Which of 10 crystals that contain boron reaches a shear modulus of 69.62 GPa, to within 8.00 GPa? Candidates are calculated in turn with r2SCAN in the unnamed plane-wave code. The following table collects the formation energy of each candidate from earlier calculations.

| candidate | formation energy (eV/atom) |
|---|---|
| TiNbB (P3m1) | -0.2913 |
| ThLaRu6B4 (P6/mmm) | -0.4990 |
| TaBO4 (I4_1/amd) | -2.9301 |
| GaBP2 (P-4m2) | -0.2723 |
| TiNbB4 (P6/mmm) | -0.9543 |
| GaAg2BSe4 (I-4) | -0.3346 |
| HfNbB4 (P6/mmm) | -0.9135 |
| LuB2C2 (P4/mbm) | -0.5286 |
| ZrNbB4 (P6/mmm) | -0.9163 |
| AlIn2BP4 (Cm) | -0.2219 |

Earlier results for crystals that contain boron show that those with a higher formation energy mostly have a lower shear modulus, and this guides the choice of candidates.

For TiNbB4, the first candidate, the result is 249.58 GPa. Since the result exceeds the target, the next choice is AlIn2BP4, whose formation energy of -0.2219 eV/atom is higher. It yields 45.11 GPa. A straight line through the last two results puts the target at a formation energy of about -0.3097 eV/atom. Of the remaining candidates, TiNbB comes nearest with -0.2913 eV/atom and gives 69.70 GPa. This is the crystal sought, and the search ends.